A search was made among 13 crystals of space group Cmcm that contain oxygen for a band gap of 0.54 eV, within 0.10 eV, with each candidate calculated in turn using PBEsol in Quantum ESPRESSO. For each candidate, the formation energy obtained in earlier calculations is listed in the table that follows.

```
candidate,formation energy (eV/atom)
InPO4,-2.111
Na2FeO4,-1.395
VGaO4,-2.189
VAlO4,-2.671
VInO4,-2.119
MgMoO3,-2.153
Rb2FeO4,-1.473
RbAuO2,-0.836
MgGeO3,-2.118
NaCuO2,-1.033
TaAgO3,-1.902
BaZnSO,-1.859
MnSO4,-1.504
```

Earlier results for crystals of space group Cmcm that contain oxygen showed that those with a higher formation energy mostly had a smaller band gap, and this guided the choice of candidates.

For MgGeO3, the first candidate, the calculated band gap was 2.77 eV. As the value exceeded the target, the next candidate was NaCuO2, whose formation energy was higher at -1.033 eV/atom. The result was 0.51 eV. The crystal was therefore the one sought, and the search concluded.